Required strain along [111] under uniaxial stress for a given mean nearest-neighbour distance of Al4Sb3P (P-43m)

This memo records a search for the strain along [111] under uniaxial stress at which Al4Sb3P (P-43m) reaches a mean nearest-neighbour distance of 2.5257 Å, give or take 0.0006 Å. All runs use PBE+D3 in Quantum ESPRESSO 7.5. My runs are limited to 0, +1, +2 and +3 %.

A first calculation at +2 % yields 2.5296 Å. Status: the value is too high. From physics, stretching a crystal usually moves its atoms apart. I therefore ran +1 % next, which returned 2.5258 Å. This is close enough to the target of 2.5257 Å, and the search ends after two runs.